Among 14 sheets that contain sulfur, the one with a minimum direct gap of 2.74 eV is to be found, to within 0.08 eV. The candidates are calculated one at a time in the unnamed code with r2SCAN+D3(BJ)-ATM.

From earlier calculations, the mean nearest-neighbour distance is already available for every candidate. These values are shown below.

```
candidate	form	mean nearest-neighbour distance (Å)
Sn4Se7S	2 layers	2.674
NbReMoS6	2 layers	2.399
BiSbS3	3 layers	2.600
ZrHfSn2S8	single layer	2.539
Li3AlGa2S6	3 layers	2.318
HfTeS	single layer	2.659
MoSeS	single layer	2.440
Sn4Se5S3	3 layers	2.635
WS2	2 layers	2.406
MoS2	2 layers	2.402
MoTeS	single layer	2.523
CaBiS2F	2 layers	2.498
GaS	single layer	2.328
ZrHfS4	single layer	2.547
```

In earlier results for sheets that contain sulfur, crystals with a larger mean nearest-neighbour distance mostly showed a smaller minimum direct gap. Candidates are therefore picked with this trend in mind.

First, Sn4Se7S is calculated, and a value of 1.11 eV is found. A smaller mean nearest-neighbour distance should bring the value up, so MoSeS is chosen, with 2.440 Å. Its result is 1.68 eV. This result is too low, so a crystal with a smaller mean nearest-neighbour distance is chosen next: Li3AlGa2S6, whose mean nearest-neighbour distance is 2.318 Å. It gives 2.79 eV. Since the result is close enough to the target, 2.74 eV, this crystal is taken as the answer.